For PbS (rock salt), the question is which biaxial strain in the (001) plane gives an in-plane stress of 1.1 GPa within 0.2 GPa. Each run is a PBE calculation in GPAW. Calculations are available only at -1.5, -0.75, +0.75 and +1.5 %.

First run: -1.5 %, giving -2.3 GPa. So far the value is too low. It is known that more stretching needs more tensile stress. Accordingly +0.75 % is tried next and yields 1.0 GPa. This satisfies the tolerance. No more settings are tried.